The question is this. Which of 15 crystals of three elements has a mean nearest-neighbour distance of 1.7547 Å, within 0.0400 Å? The mean nearest-neighbour distance is calculated for one candidate at a time, with WC in SIESTA 5.4.2. For every candidate, the mean atomic mass is already known. The table lists it.

```
candidate  structure  mean atomic mass (u)
In3As2N         Imm2                 84.72
GaInN2           R3m                 53.14
VCu3Se4        P-43m                 69.68
In2PN          P-4m2                 68.66
CaGa2C2         P2/m                 40.71
CdHg2Te3        P3m1                149.40
ZnSiAs2        I-42d                 60.83
YRu2Ge2       I4/mmm                 87.26
Sr6Ca5La3         Pm                 81.63
LuYN2          P-3m1                 72.97
Ta5WC6          Cmmm                 96.72
Si3Ge3N8          Pm                 29.59
ZrHfSi2       P2_1/m                 81.47
Ag2CO3        P2_1/m                 45.96
B5Sb2P3          R3m                 39.05
```

The choice is guided by a trend. For crystals of three elements, those with a higher mean atomic mass mostly show a larger mean nearest-neighbour distance.

The starting candidate is B5Sb2P3. The value obtained is 2.0203 Å. Too high. We move to a lower mean atomic mass and select Si3Ge3N8, with 29.59 u. There the value is 1.7716 Å. The search is complete after two runs. This is the crystal sought.